To find the biaxial strain in the (001) plane giving Al2Ga2SiO8 (Cm) a density of 4.36 g/cm³ (tolerance 0.01 g/cm³), a series of MACE-MPA-0+D3(BJ) calculations was run in MACE. Runs are limited to -0.75, 0, +0.75 and +1.5 %.

At 0 %, the calculated value is 4.40 g/cm³.

Stretching a crystal usually lowers its density, and the value so far is too high. The next run accordingly uses +1.5 % and yields 4.31 g/cm³.

A straight line through the last two points meets the target at about +0.67 %, so the next run is at +0.75 %, the nearest available setting. It gives 4.36 g/cm³.

The result is within the tolerance, so no further runs are needed. Total: three runs.